Which biaxial strain in the (110) plane gives Ta4Co2WMo (P4/mmm) the volume per atom I want

At which biaxial strain in the (110) plane does the volume per atom of Ta4Co2WMo (P4/mmm) reach 15.998 Å³, within 0.008 Å³? I answered this with EAM calculations in LAMMPS 22 Jul 2025. The only settings available for runs are 0, +0.75, +1.5 and +2.25 %.

I began with 0 % and got 15.896 Å³.

The result so far is too low. Since stretching a crystal usually gives it more volume, I moved to +0.75 %, which gives 15.949 Å³.

A straight line through the last two runs reaches the target at about +1.44 %. The nearest setting available is +1.5 %, which gives 15.999 Å³.

The target of 15.998 Å³ is met within the tolerance, and the search stops.